Among 11 crystals that contain carbon, the aim is to find one with a maximum zone-centre phonon frequency without LO shift of 694.17 cm⁻¹, within 4.00 cm⁻¹, calculating one candidate at a time with PET-MAD-S 1.6 in UPET. Values of the mean nearest-neighbour distance, known from earlier calculations, are collected below for all candidates.

```
candidate,mean nearest-neighbour distance (Å)
TiWCN (Cm),2.1194
Nb6CN5 (P2/m),2.1767
TaNb2CN2 (Imm2),2.1722
Zr6AlSiC4 (P-6m2),2.4053
Si5GeC4 (R3m),1.9340
Si5Ge4SnC2 (Cm),2.1283
VWCS (R3m),2.2140
HfNbW4C6 (P3m1),2.1851
TiTa5C6 (Pmmm),2.2104
Hf2TaC3 (P-3m1),2.2723
Si10GeC (Cm),2.2082
```

As earlier results for crystals that contain carbon show, those with a larger mean nearest-neighbour distance tend to have a lower maximum zone-centre phonon frequency without LO shift, which serves as a guide in choosing candidates. For Hf2TaC3, the first candidate, the maximum zone-centre phonon frequency without LO shift comes out as 629.98 cm⁻¹. With the value too low, TaNb2CN2 follows, having a smaller mean nearest-neighbour distance of 2.1722 Å. It gives 663.78 cm⁻¹. From a straight line through the last two points, a mean nearest-neighbour distance of about 2.0822 Å should meet the target. The nearest candidate left is TiWCN, at 2.1194 Å, giving 692.85 cm⁻¹. This meets the target: TiWCN gives 692.85 cm⁻¹, reached after three runs.